Search among crystals with the cubic perovskite structure that contain oxygen for a chosen maximum atomic spin moment

Question: which of 9 crystals with the cubic perovskite structure that contain oxygen has a maximum atomic spin moment of 3.14 μB, within 0.10 μB? Method: PBE in SIESTA 5.4.2, one candidate per run.

For each candidate, the density of states near the Fermi level is known from earlier calculations. The values follow.

```
candidate  DOS within 0.2 eV of the Fermi level (states/eV per atom)
RuBiO3                                                           0.7
BaMnO3                                                           0.4
BiFeO3                                                           0.5
BaFeO3                                                           0.2
SrVO3                                                            0.3
LaFeO3                                                           0.4
SrCoO3                                                           0.7
TiBiO3                                                           0.5
CaFeO3                                                           0.2
```

For crystals with the cubic perovskite structure that contain oxygen, the maximum atomic spin moment mostly falls as the density of states near the Fermi level rises. Earlier results show this. The choice of the next candidate follows it.

1. The first candidate is BaMnO3. Its maximum atomic spin moment comes out at 2.75 μB.
2. Too low. SrVO3 is chosen next for its lower density of states near the Fermi level of 0.3 states/eV per atom. The result is 0.14 μB.
3. The result for SrVO3 moved away from the target, against the rule of thumb. The density of states near the Fermi level is not all that counts. To raise the value, the next choice has a lower density of states near the Fermi level: BaFeO3, with 0.2 states/eV per atom, giving 3.07 μB.

This crystal is the match. The search took three runs.